The biaxial strain in the (0001) plane is sought at which Ti5CN4 (R-3m) has a density of 5.590 g/cm³ within 0.010 g/cm³. Each run is a GFN1-xTB calculation in tblite. Settings other than -2, -1, 0, +1 and +2 % are not available.

The first run, at 0 %, gives 5.465 g/cm³. So far the value is too low, and stretching a crystal usually lowers its density. This points to −1 %, which gives 5.529 g/cm³. By a straight line through the last two results, the target lies at about −2.0 %. Run at the nearest setting, −2 %: 5.594 g/cm³. This meets the target within the tolerance, and no further runs are needed.